Calculations with GFN1-xTB in tblite 0.8.0 were made one candidate at a time to find which of 10 point defects in crystals that contain gallium had a change in volume per atom of 2.36 %, with a tolerance of 0.10 %. The distance to the site's neighbours of each candidate was known from earlier calculations and is listed in the following table.

| candidate | crystal structure | defect | mean distance to neighbours (Å) |
|---|---|---|---|
| AlGa3O6 | Cm | Si-doped, cell of 30 atoms | 1.6649 |
| Ga5As2P3 | R3m | Pb-doped, cell of 30 atoms | 2.7726 |
| Ga3In3As4P2 | Pm | Si-doped, cell of 24 atoms | 2.5547 |
| Ga3As2P | P3m1 | Be-doped, cell of 24 atoms | 2.3195 |
| AlGaIn2P4 | P3m1 | Si-doped, cell of 32 atoms | 2.3209 |
| Al3Ga3As4P2 | P3m1 | In-doped, cell of 36 atoms | 2.6326 |
| GaAs | I-4m2 | 3.7% Si, −2% biaxial strain in the (001) plane | 2.3721 |
| Ga5SbAs4 | R3m | Pb-doped, cell of 30 atoms | 2.8006 |
| AlGaAsP | Fmm2 | 12.5% Ni | 2.3203 |
| AlGa2As3 | I-4m2 | Ge-doped, cell of 30 atoms | 2.6091 |

In choosing among the candidates, use was made of earlier results for point defects in crystals that contain gallium: those with a larger distance to the site's neighbours had mostly shown a larger change in volume per atom. A first calculation, for AlGaAsP with 12.5% Ni, gave a change in volume per atom of -1.34 %. The result fell short of the target, and a candidate with a larger distance to the site's neighbours was chosen, Pb-doped Ga5SbAs4 at 2.8006 Å. This gave 2.37 %. This crystal was therefore the one sought, and the search ended after two runs.